This search covers 10 crystals that contain chlorine. The aim is a density of 2.522 g/cm³, with a tolerance of 0.100 g/cm³, and the density is computed with PBEsol in VASP 6.6.1 for one candidate at a time. Below is the mean atomic mass of each candidate, which is available before any of the new calculations.

| candidate | structure | mean atomic mass (u) |
|---|---|---|
| Li3ClO | Pm-3m | 14.5 |
| CaCl2 | fluorite | 37.0 |
| NiCl3 | P4mm | 41.3 |
| Cs2AgSbCl6 | Fm-3m | 70.8 |
| HCl | I4/mmm | 18.2 |
| Cs2InAgCl6 | Fm-3m | 70.1 |
| CaSnCl6 | R-3m | 46.4 |
| KCl | zinc blende | 37.3 |
| BAsCl6 | P4/mmm | 37.3 |
| SrCl2 | P3m1 | 52.8 |

A useful guide comes from earlier results for crystals that contain chlorine: where the mean atomic mass is higher, the density is mostly higher as well.

The first candidate is Li3ClO, and its density comes out as 2.122 g/cm³. The result is below the target, which points to a crystal with a higher mean atomic mass. Next is HCl (18.2 u), giving 1.397 g/cm³. For HCl the value went the wrong way, which shows that the mean atomic mass alone does not decide the outcome. Since the value is too low, we picked NiCl3, which has a higher mean atomic mass of 41.3 u. The result is 2.969 g/cm³. From a linear estimate through the last two points, the target corresponds to a mean atomic mass near 34.7 u. The closest candidate left is CaCl2, at 37.0 u, which yields 2.526 g/cm³. This is within the tolerance, so this crystal is the one sought.